We want the biaxial strain in the (0001) plane at which the strain normal to the plane of SnSe2 (CdI2 type) comes to 1.24 %, give or take 0.20 %, and we are finding it with PBE+D3(BJ) in VASP 6.6.1. Only -2, -1, +1 and +2 % are open to us as settings for the runs.

Starting from +1 %, we get -1.21 %.
Our current value is too low, and a crystal that is stretched in a plane usually gets thinner across it. That tells us which side to search, so the next setting was -1 %, giving 1.10 %.
We are now within the tolerance of the target, so no further runs are needed. In total the search took two runs.